Target: a volume per atom of 27.674 Å³ for GeTe (R3m), within 0.009 Å³. The setting varied is strain along [1-100] under uniaxial stress, and the volume per atom is calculated with HSE06 using the unnamed code. Only the following settings can be checked: -1, -0.5, 0, +0.5 and +1 %.

A first calculation at -1 % returns 27.487 Å³. Current result: too low. It is known that stretching a crystal usually gives it more volume. That points to -0.5 %, which gives 27.532 Å³.

A straight line through the last two runs reaches the target at about +1.08 %. The nearest available setting is +1 %, which gives 27.675 Å³. Since this is within tolerance, the search ends after three runs.